Search over pressure for a target lattice parameter a in Sr2TiBr2N2 (I4/mmm)

The target is a lattice parameter a of 3.942 Å for Sr2TiBr2N2 (I4/mmm), within 0.008 Å. To find the pressure that gives it, runs with PBEsol in VASP 6.6.1 were made. Runs are restricted to 0, 5, 10, 15 and 20 GPa, and no intermediate settings can be computed.

The search begins at 0 GPa, which gives 4.106 Å. Because pressure usually shortens the lattice parameters, a value that is too high calls for a move toward 5 GPa. The run there gives 4.061 Å. From a linear estimate through the last two runs, the target lies at about 18.2 GPa. The closest setting, 20 GPa, gives 3.945 Å. That is close enough to 3.942 Å, so the search stops after three runs.